## Selecting among crystals of space group P-43m by volume per atom

We seek, among 11 crystals of space group P-43m, a crystal whose volume per atom is 13.0 Å³, to within 0.4 Å³. Candidates are calculated one after another with PET-OMAD-S in UPET.

We know the mean atomic mass of all candidates beforehand. It is given in the table.

| candidate | mean atomic mass (u) |
|---|---|
| Mg4ZrN4 | 27 |
| Hf3TiNi4Sn4 | 108 |
| In4AsN3 | 72 |
| Zn4S3O | 47 |
| GaAl3N4 | 26 |
| Ga4AsN3 | 49 |
| Ga4SbP3 | 62 |
| In4BiSb3 | 129 |
| Al4AsN3 | 28 |
| Li4Al4Si3Ge | 24 |
| Zr3SnC4 | 55 |

Earlier work on crystals of space group P-43m shows a common tendency. Those with the higher mean atomic mass mostly also have the larger volume per atom. The next candidate is chosen with this in mind.

1. For GaAl3N4, the first candidate, the calculation yields 10.7 Å³.
2. The result falls short of the target. We therefore turn to Zn4S3O, whose mean atomic mass of 47 u is higher. Its value is 17.1 Å³.
3. The last two results define a straight line. It reaches the target at a mean atomic mass of roughly 34 u, so Al4AsN3, at 28 u, is next. Its value is 13.1 Å³.

This lies within the tolerance. This crystal is the one that was sought.